Using PBEsol in VASP, we look through 14 films that contain tellurium one by one for a minimum direct gap of 0.869 eV, within 0.050 eV. The table below lists the mean nearest-neighbour distance for each candidate, taken from earlier calculations.

| candidate | crystal structure | film | mean nearest-neighbour distance (Å) |
|---|---|---|---|
| LiSbTe2(10-10) | P-3m1 | 11.1 Å | 2.8937 |
| LaAsTe(010) | Pnma | 4.1 Å | 2.7627 |
| Ge4SnTe4Se(11-20) | R3m | 4.2 Å | 2.7135 |
| Pb2TeSe(11-20) | R-3m | 9.0 Å | 2.9080 |
| Ge3Pb2Te5(11-20) | – | 10 Å, Pb at the surface | 2.8468 |
| HgZnTe2(11-20) | P3m1 | 8.9 Å | 2.6397 |
| In2TeS(100) | Pmn2_1 | 4.2 Å | 2.6576 |
| Zn3Te2S(11-20) | P3m1 | 8.3 Å | 2.4336 |
| Cd2TeSe(100) | Pmn2_1 | 8.9 Å | 2.6407 |
| MgZn2Te2Se(100) | Imm2 | 8.5 Å | 2.5252 |
| CdSnTe2(11-20) | R-3m | 4.4 Å | 2.8191 |
| CdHg2Te3(010) | Imm2 | 6.9 Å | 2.7738 |
| ZnHg4Te5(11-20) | R3m | 6.8 Å | 2.7209 |
| Pb4Te2SeS(010) | C2/m | 4.4 Å | 2.8249 |

The choice is guided by earlier results for films that contain tellurium, in which candidates with a larger mean nearest-neighbour distance mostly have a smaller minimum direct gap.

1. Starting with LiSbTe2(10-10), the result is 1.006 eV.
2. Too high, then, so we look for a larger mean nearest-neighbour distance and pick Pb2TeSe(11-20) (2.9080 Å). The result is 0.911 eV.

This is the crystal in question, found after two runs.